The task is to find the biaxial strain in the (0001) plane at which BiFeO3 (R3c) has a volume per atom of 12.108 Å³, to within 0.020 Å³. The calculations use PBEsol in VASP. Keep in mind that runs exist only for -1.5, -0.75, 0, +0.75 and +1.5 %, so the answer must be one of these settings.

The first run, at +1.5 %, gives 12.313 Å³. Because stretching a crystal usually gives it more volume, a result that is too high tells us which side to search on. The next run uses 0 % and gives 12.100 Å³.

This is within the tolerance, so the search ends here. For reference, interpolating between the runs gives about +0.056 % as the setting for exactly 12.108 Å³.